I have 13 crystals that contain ruthenium to choose from, and I want one with a density of states near the Fermi level of 0.78 states/eV per atom within 0.04 states/eV per atom. I compute the density of states near the Fermi level for one candidate at a time, with LDA in SIESTA 5.4.2. The crystal structures used here had already been relaxed with PBEsol before I ran these calculations.

The following table lists the known mean atomic mass for each candidate.

```
candidate	mean atomic mass (u)
RhRu3 (P-6m2)	101.53
Al2CuRu (P4/mmm)	54.64
AlGaCo2Cu2Ru2 (P4mm)	67.98
IrRu (WC type)	146.64
NbRu (NiAs type)	96.99
IrRuSi4 (R-3m)	67.61
Ni3RuSi3Ge (R3)	54.25
ZrRu2N3 (I4/mmm)	55.90
RuWO5 (Amm2)	52.13
Al3Cu2Ru (P4/mmm)	51.52
Pd2IrRuGe2 (P-6m2)	108.56
SrCaTaRuO6 (F-43m)	50.57
Co4Ni2Ru (Cm)	64.88
```

Among crystals that contain ruthenium, earlier results show that a higher mean atomic mass mostly goes with a higher density of states near the Fermi level. I let this guide which candidate to try. I started with IrRuSi4. Its density of states near the Fermi level comes out as 0.41 states/eV per atom. The value is too low. So the next pick is NbRu, whose mean atomic mass is higher, at 96.99 u. It gives 0.76 states/eV per atom. This crystal meets the target of 0.78 states/eV per atom, and I stopped the search here.